### Pressure as a control on the volume per atom of HfTiPb2S6 (Pmm2)

Using PBE in VASP 6.6.1, the pressure is varied until the volume per atom of HfTiPb2S6 (Pmm2) lies within 0.2 Å³ of 22.2 Å³. The available settings were limited to 0, 2, 4 and 6 GPa.

At 0 GPa, the first run yields 25.9 Å³. It is known that pressure lowers the volume per atom. With the current value too high, this points to 2 GPa, and the result there is 23.9 Å³. A straight line through the last two runs reaches the target at about 3.7 GPa. The nearest available setting is 4 GPa, which gives 23.0 Å³. According to a straight line through the two latest runs, the target should be met near 5.8 GPa. The nearest setting, 6 GPa, gives 22.3 Å³. This is within the tolerance, and the search ends after four runs.